## Searching among crystals of three elements for a chosen bulk modulus

Here, 14 crystals of three elements are candidates for a bulk modulus of 246.6 GPa, with a tolerance of 9.0 GPa. Their bulk moduli are calculated singly with PBEsol, run in the unnamed plane-wave code, until one fits.

Earlier calculations provide the volume per atom of each candidate, as listed below.

\begin{tabular}{lr}
\hline
candidate & volume per atom (Å³) \\
\hline
TiTaW2 (Heusler) & 16.043 \\
GeSn3O8 (C2/m) & 11.449 \\
MoTeS (F-43m) & 21.729 \\
Zr2N2O (I4/mmm) & 17.529 \\
ScIn3N4 (P3m1) & 15.115 \\
Ti2GaN (R3m) & 12.671 \\
K4PdPt (R-3m) & 36.102 \\
TaAlIr2 (P4/mmm) & 14.484 \\
W3Mo2C5 (P-6m2) & 10.240 \\
Hf2TiC3 (P-3m1) & 11.465 \\
AgSnAs (P4\_2/mmc) & 25.449 \\
In6As5P (P3m1) & 27.729 \\
Fe2CoSn (F-43m) & 12.767 \\
NiRuSi4 (P4/mmm) & 13.869 \\
\hline
\end{tabular}

The choice of candidates is guided by a trend seen in earlier results for crystals of three elements, in which a larger volume per atom is mostly accompanied by a lower bulk modulus.

For TiTaW2, the first crystal examined, the result is 233.3 GPa. With the value below the target, ScIn3N4 is chosen for its smaller volume per atom of 15.115 Å³. Its result is 138.8 GPa. Despite its volume per atom, ScIn3N4 leaves the value further from the target than before. The guide is imperfect, and the search goes on from here. Since the value is too low, the next candidate should have a smaller volume per atom. W3Mo2C5, with 10.240 Å³, gives 394.0 GPa. A linear estimate from the last two results gives a volume per atom of about 13.056 Å³. Fe2CoSn is nearest among those left. Its volume per atom is 12.767 Å³, and it gives 186.0 GPa. The target should lie near a volume per atom of 12.031 Å³, by a straight line through the last two results. Hf2TiC3 has 11.465 Å³, the nearest value left. The calculation gives 251.4 GPa. This crystal fulfils the requirement, and no further candidates need to be examined.